# Setting the effective hole mass of Mo2TeSe2S (P3m1) through the choice of biaxial strain in the (0001) plane

We look for the biaxial strain in the (0001) plane that brings the effective hole mass of Mo2TeSe2S (P3m1) to 0.920 mₑ, to within 0.010 mₑ, with rSCAN calculations run in GPAW. Relaxation of the structures had been done earlier, with PBE+D3(BJ). Runs can be done only at -1.5, -0.75, 0, +0.75 and +1.5 %.

The run at +1.5 % comes first and returns 0.830 mₑ. With the starting setting at one end of the range giving too low a value, all remaining candidates lie on one side. Running 0 % gives 0.958 mₑ. A straight line through the last two results points to roughly +0.45 %. We take +0.75 %, the nearest setting available, and get 0.889 mₑ. Neither 0 % nor +0.75 %, two neighbouring settings, gives a result within the tolerance, although 0.920 mₑ lies between their results. +0.75 % comes closest with 0.889 mₑ. The interpolated setting is about +0.41 %.